Among 15 crystals of three elements, we searched for one with a maximum zone-centre phonon frequency without LO shift of 417.37 cm⁻¹, within 30.00 cm⁻¹, calculating one candidate at a time with SevenNet 0.13.0 at the SevenNet-l3i5 level. The following table collects the volumes per atom of the candidates, which are known from earlier calculations.

```json
[
  {"candidate": "Fe3OsB8 (Amm2)", "volume per atom (Å³)": 8.07},
  {"candidate": "Cu2As2O7 (C2)", "volume per atom (Å³)": 13.18},
  {"candidate": "KCuAs (P6_3/mmc)", "volume per atom (Å³)": 25.25},
  {"candidate": "SrZn2Ga2 (P4/nmm)", "volume per atom (Å³)": 20.93},
  {"candidate": "CoNiCu (I4mm)", "volume per atom (Å³)": 11.14},
  {"candidate": "Pt3Te4Se2 (Cm)", "volume per atom (Å³)": 26.09},
  {"candidate": "Na6BrCl5 (Cmmm)", "volume per atom (Å³)": 23.81},
  {"candidate": "Pd6Si5Ge (P4mm)", "volume per atom (Å³)": 14.98},
  {"candidate": "ScAl3O6 (R-3)", "volume per atom (Å³)": 10.07},
  {"candidate": "TiC2O6 (C2)", "volume per atom (Å³)": 10.21},
  {"candidate": "PdPtSi2 (P2_1/m)", "volume per atom (Å³)": 15.33},
  {"candidate": "BeCu3O4 (P3m1)", "volume per atom (Å³)": 10.27},
  {"candidate": "Tl3RuF6 (Fm-3m)", "volume per atom (Å³)": 20.34},
  {"candidate": "ZrRuN (P4/nmm)", "volume per atom (Å³)": 14.48},
  {"candidate": "Mg5ZnO6 (R3)", "volume per atom (Å³)": 12.27}
]
```

For crystals of three elements, earlier results indicate that the maximum zone-centre phonon frequency without LO shift is mostly lower where the volume per atom is larger. We use this to guide the choice.

1. The first candidate is Fe3OsB8, with a calculated maximum zone-centre phonon frequency without LO shift of 824.57 cm⁻¹.
2. Being too high, this led us to a candidate with a larger volume per atom, namely PdPtSi2 (15.33 Å³), for which the calculation gives 361.64 cm⁻¹.
3. On a linear estimate from the two most recent results, the target corresponds to a volume per atom near 14.46 Å³. The closest remaining candidate is ZrRuN, at 14.48 Å³. Its result is 714.70 cm⁻¹.
4. With the result above the target, we turned to Pd6Si5Ge, whose volume per atom of 14.98 Å³ is larger, and found 364.17 cm⁻¹.

The search therefore concludes without finding a suitable crystal. According to the guiding rule and the values obtained so far, the volume per atom of the wanted crystal should lie between 14.48 Å³ and 14.98 Å³, but every untried candidate lies outside this window. The nearest value, 364.17 cm⁻¹, was found for Pd6Si5Ge.